Finding the biaxial strain in the (001) plane that gives SiGe2SnO8 (C2/m) a chosen in-plane stress

The biaxial strain in the (001) plane is varied until the in-plane stress of SiGe2SnO8 (C2/m), calculated with MACE-MPA-0 in MACE, lies within 0.40 GPa of -4.14 GPa. Calculations are available only at -1, -0.5, +0.5 and +1 %.

The first run, at +1 %, gives 3.73 GPa. The value so far is too high. Since more stretching needs more tensile stress, the next setting is -0.5 %, which gives -1.94 GPa. A linear estimate from the last two runs puts the target near -1.08 %. The closest available setting is -1 %, which gives -3.92 GPa. The result is within the tolerance, and no further run is needed.